The search covers 10 yttrium-doped crystals that contain oxygen, with a target change in volume per atom of -3.0 % and a tolerance of 0.2 %. Calculations are made with r2SCAN in VASP, one candidate at a time.

For each candidate, the distance to the site's neighbours from previous calculations is shown in the table below.

```
candidate  crystal structure                     defect  mean distance to neighbours (Å)
Zr3HfO8                 Amm2  Y-doped, cell of 24 atoms                            2.292
LaNbO4                  C2/c  Y-doped, cell of 24 atoms                            2.398
HfSiO4                  Cmmm  Y-doped, cell of 24 atoms                            2.185
SrSiO3      cubic perovskite  Y-doped, cell of 40 atoms                            2.542
Zr3TiO8                I-42m  Y-doped, cell of 24 atoms                            2.249
Zn3CdO4                   Pm  Y-doped, cell of 32 atoms                            2.139
LaTiNO2           I2_12_12_1  Y-doped, cell of 30 atoms                            2.369
HfO2                  P2_1/c  Y-doped, cell of 24 atoms                            2.270
ZrO2                  Pca2_1  Y-doped, cell of 24 atoms                            2.308
Bi2SeO2               I4/mmm  Y-doped, cell of 25 atoms                            2.288
```

In choosing among the candidates, use is made of the observation that, for yttrium-doped crystals that contain oxygen, a larger distance to the site's neighbours mostly goes with a smaller change in volume per atom.

Y-doped Zr3HfO8 is calculated first, giving 2.1 %. The result is too high. Y-doped LaNbO4, whose distance to the site's neighbours is larger at 2.398 Å, follows and gives -3.0 %. The search among the crystals ends here, since this one fulfils the condition.